The search covers 11 films that contain silicon for a minimum direct gap of 3.73 eV, within 0.10 eV. Each candidate is run separately with LDA in GPAW 26.7.0.

The table lists the mean nearest-neighbour distance of each candidate, as known from earlier calculations.

| candidate | crystal structure | film | mean nearest-neighbour distance (Å) |
|---|---|---|---|
| LiZrSiP(100) | P4/nmm | 3.5 Å | 2.39 |
| Si2GeSnC2(11-20) | P3m1 | 3.5 Å | 1.91 |
| Si3Ge2C(11-20) | P3m1 | 3.6 Å | 2.07 |
| Ge2SiN4(010) | P2_1/m | 7.5 Å | 1.74 |
| ZrSiO4(110) | I4_1/amd | 9.3 Å | 1.71 |
| NaAlSi(100) | P4/nmm | 4.1 Å | 2.56 |
| Si2GeC(11-20) | P3m1 | 3.4 Å | 1.97 |
| MgSiO3(001) | Pnma | 7.1 Å | 1.80 |
| SiGeN2O(010) | Cc | 5.6 Å | 1.67 |
| Si2Ge5C(11-20) | P3m1 | 3.8 Å | 2.14 |
| SiO2(001) | P4_12_12 | 8.6 Å | 1.59 |

Earlier results for films that contain silicon show that a larger mean nearest-neighbour distance mostly goes with a smaller minimum direct gap, which guides the choice. Starting with Si2GeC(11-20), the calculated minimum direct gap is 0.65 eV. Since the result falls short of the target, the next candidate is chosen with a smaller mean nearest-neighbour distance. This is SiO2(001), with a mean nearest-neighbour distance of 1.59 Å, and its calculation yields 3.72 eV. With this result the search has found its crystal, after two runs.